**Selecting among crystals of space group P4/mmm that contain oxygen by mean nearest-neighbour distance**

Among 14 crystals of space group P4/mmm that contain oxygen, we seek one with a mean nearest-neighbour distance of 2.119 Å, allowing a deviation of 0.008 Å. Each candidate is calculated separately with r2SCAN, using VASP 6.6.1. The table below gives the mean atomic mass of each candidate, which was already known before the search began.

| candidate | mean atomic mass (u) |
|---|---|
| Sr2TiRuO6 | 42.02 |
| MgZnO2 | 30.42 |
| NaPbO2 | 65.55 |
| CsLaSb2O7 | 57.03 |
| SrGe2PbO6 | 53.61 |
| TaAlPb2O6 | 71.83 |
| Ba2TiPbO6 | 62.57 |
| Ba2SrSn3O9 | 57.49 |
| BaSrO2 | 64.24 |
| Ca2VInO6 | 34.19 |
| Ca2HfTiO6 | 40.25 |
| CaHf2PbO6 | 70.03 |
| ZrSn2Pb3O9 | 72.95 |
| CsNaNb2O6 | 43.77 |

Since earlier results for crystals of space group P4/mmm that contain oxygen show that those with a higher mean atomic mass mostly also have a larger mean nearest-neighbour distance, the mean atomic mass served as a guide in choosing the next candidate. Calculating CaHf2PbO6 first yields a mean nearest-neighbour distance of 2.205 Å. To bring the value down, the search turns to Ba2TiPbO6, which has a lower mean atomic mass of 62.57 u. Its result is 2.190 Å. That result is too high, so the next candidate is a crystal with a lower mean atomic mass: Ba2SrSn3O9, whose mean atomic mass is 57.49 u. It gives 2.219 Å. Contrary to the rule of thumb, Ba2SrSn3O9 took the value further from the target. The mean atomic mass evidently does not decide the outcome by itself, and the search goes on. Since the value lies above the target, the search moves to a lower mean atomic mass and takes CsNaNb2O6 (43.77 u), which yields 2.180 Å. Being above the target, this calls for a lower mean atomic mass. The next candidate is therefore Sr2TiRuO6, whose mean atomic mass of 42.02 u leads to 2.114 Å. This crystal is the one that was looked for, and the search stopped here.